Sought: the biaxial strain in the (0001) plane that gives SrCd2As2 (P-3m1) a band gap of 0.952 eV, within 0.001 eV. All runs were made with HSE06@PBE in GPAW. The structures used here were obtained beforehand by relaxation with PBEsol. No settings other than -2.4, -1.2, 0 and +1.2 % were considered in the calculations.

The search is started at 0 %, where 0.914 eV is obtained.
The result lies below the target. To find the direction, a second run is performed at −2.4 %, which yields 0.953 eV.
The deviation from the target is within the tolerance. The search was therefore closed.
Interpolation between the runs places the exact value of 0.952 eV at about −2.34 %.